Search among crystals of space group C222 for a given formation energy

Target formation energy: −1.8728 eV/atom, within 0.0700 eV/atom. Candidates: 8 crystals of space group C222. Calculated one by one, SCAN, VASP.

Below is the volume per atom for every candidate, taken from earlier calculations.

| candidate | volume per atom (Å³) |
|---|---|
| Y2Sc5GaN8 | 12.065 |
| Y2Sc5InN8 | 12.398 |
| Ti2TaAl6 | 16.448 |
| AuPdSn8 | 24.444 |
| Ti2Al6Mo | 15.998 |
| Ti2NbAl6 | 16.588 |
| Ti8SeC2S | 15.823 |
| Y2Sc5AlN8 | 11.927 |

We pick using a trend seen before in crystals of space group C222. Those with a larger volume per atom mostly have a higher formation energy. The trend is not assumed beyond crystals of space group C222.

First calculation, Ti2NbAl6: −0.1602 eV/atom. Too high. Next comes Y2Sc5AlN8, whose volume per atom is smaller at 11.927 Å³. Its result is −1.9449 eV/atom. From the last two results, a straight line points to a volume per atom of about 12.115 Å³. Ran Y2Sc5GaN8 (12.065 Å³): −1.8171 eV/atom. That matches the target of −1.8728 eV/atom. This is the crystal we looked for.